For W (bcc), we look for the biaxial strain in the (110) plane giving a density of 19.619 g/cm³, accepting results within 0.020 g/cm³. The calculations use PBEsol in SIESTA 5.4.2. The workflow supports runs at the following settings only: -1.5, -1, -0.5 and 0 %.

Starting at 0 % gives a value of 19.383 g/cm³. At this point the result is too low. It is known that stretching a crystal usually lowers its density, so the search moves to -1 %, obtaining 19.611 g/cm³. As this falls within the tolerance, the search is complete after two runs.